## A target elastic constant C13 among crystals that contain cadmium

The candidates are 11 crystals that contain cadmium. The goal is an elastic constant C13 of 96.34 GPa, within 1.00 GPa. Each candidate is calculated separately with PET-OMAD-S in UPET.

Each candidate has a mean nearest-neighbour distance from earlier calculations. These values are collected in the following table.

| candidate | mean nearest-neighbour distance (Å) |
|---|---|
| Ca2CdSnS4 (P4/mmm) | 2.80 |
| AlCd2AgSe4 (I-42m) | 2.49 |
| CdO (P4_2/mnm) | 2.16 |
| HgCdTe2 (P-4m2) | 2.82 |
| MgCd4SeS4 (I-4m2) | 2.51 |
| Zn2CdSe3 (P3m1) | 2.47 |
| CdHgSeS (P3m1) | 2.56 |
| CdS (NiAs type) | 2.72 |
| Li4Ga2CdPd (R3m) | 2.59 |
| NaCdSb (P4/nmm) | 3.02 |
| CdSiSbP (R3m) | 2.46 |

For crystals that contain cadmium, earlier results show a trend. Where the mean nearest-neighbour distance is larger, the elastic constant C13 is mostly lower. The choice of candidates follows this trend. HgCdTe2 is calculated first. It gives 35.16 GPa. The result lies below the target. The search moves to a smaller mean nearest-neighbour distance. The next candidate is CdO, with 2.16 Å. It yields 96.86 GPa. Its result matches the target of 96.34 GPa within the tolerance. This crystal is the one sought.